This example asks at which share of La replaced by Y the volume per atom of LaN (rock salt) equals 17.27 Å³, to within 0.20 Å³. We answer it by calculations in the unnamed code with PBEsol. Calculations are available only at the following settings: 0, 25, 50, 75 and 100 %.

At 100 %, the first calculation gives 14.32 Å³.

Since the first run already sat at one end of the range of settings and its value was too low, the remaining candidates all lie on one side of it. Of these, 50 % comes next, and it gives 16.27 Å³.

A straight line through the last two runs reaches the target at about 24 %. The nearest available setting is 25 %, which gives 17.16 Å³.

With this, the target of 17.27 Å³ is met within the tolerance, and the search is complete.